Task: find the pressure that gave Ti3VSi2Ge2 (Pmmm) a lattice parameter a of 3.505 Å, to within 0.001 Å. The calculations were done with PET-OMAD-S in UPET. Only 0, 4, 8 and 12 GPa were open to calculation, so the answer had to be chosen from among these values.

Starting at 0 GPa, we found 3.517 Å. At this stage the value was too high. It is known that pressure usually shortens the lattice parameters. The search therefore continued with 4 GPa, and the result was 3.508 Å. That step moved in the right direction but fell short, so we went on to 8 GPa and obtained 3.505 Å. With the result inside the tolerance around the target of 3.505 Å, the search finished after three runs.